Share of Ge replaced by Si and the band gap of Ge3Sn3N8 (Imm2)

For Ge3Sn3N8 (Imm2), the aim is a band gap of 1.8 eV within 0.1 eV, reached by varying the share of Ge replaced by Si. The runs use HSE06 in the unnamed code. Calculations are available only at the settings 0, 33.3, 66.7 and 100 %.

Starting at 100 %, the calculation returns 2.9 eV. The value from the first run, made at the end of the available range, is too high. The search accordingly moves to the settings that remain on one side, beginning with 66.7 %, which gives 2.5 eV. The last two runs, joined by a straight line, point to roughly 8 %. At 0 %, the closest setting that can be used, the result is 1.9 eV. This is within the tolerance, and the search ends after three runs.